**A survey of crystals of space group R3m for a target maximum zone-centre phonon frequency without LO shift**

Which of 10 crystals of space group R3m attains a maximum zone-centre phonon frequency without LO shift of 127 cm⁻¹, within a tolerance of 20 cm⁻¹? Candidates are calculated in turn, at the PET-MAD-S 1.6 level in UPET 0.3.1. Each candidate's mean atomic mass is known from the outset and appears in the table that follows.

```
candidate	mean atomic mass (u)
MgPbSe2	97.4
In2AuSn2Sb	131.0
InCuSe2	84.1
MgCdS2	50.2
ZnSiBi2	127.9
Ti4TaC2N3	43.8
KNbO3	36.0
BaPH	56.4
In5SbAs3P	95.2
ZrHf4CN4	87.3
```

The choice is guided by earlier results for crystals of space group R3m, in which the maximum zone-centre phonon frequency without LO shift is mostly lower where the mean atomic mass is higher.

Starting with InCuSe2, one obtains a maximum zone-centre phonon frequency without LO shift of 238 cm⁻¹.

This is too high, so a crystal with a higher mean atomic mass is taken next: In5SbAs3P, whose mean atomic mass is 95.2 u. It gives 312 cm⁻¹.

The calculation for In5SbAs3P runs counter to the rule of thumb and takes the result further from the target. Clearly, the mean atomic mass is not the whole story, and the search continues. The next candidate, MgPbSe2, has a higher mean atomic mass, namely 97.4 u, since the last result was too high. Its value is 276 cm⁻¹.

Being too high, the result points towards a higher mean atomic mass. The choice falls on ZnSiBi2 (127.9 u), which gives 329 cm⁻¹.

The result for ZnSiBi2 has moved away from the target, contrary to the rule of thumb, so the mean atomic mass is evidently not all that matters. The search continues nonetheless. Being too high, the result points towards a higher mean atomic mass. The choice falls on In2AuSn2Sb (131.0 u), which gives 135 cm⁻¹.

This is the crystal that was looked for, and no further candidates need be examined.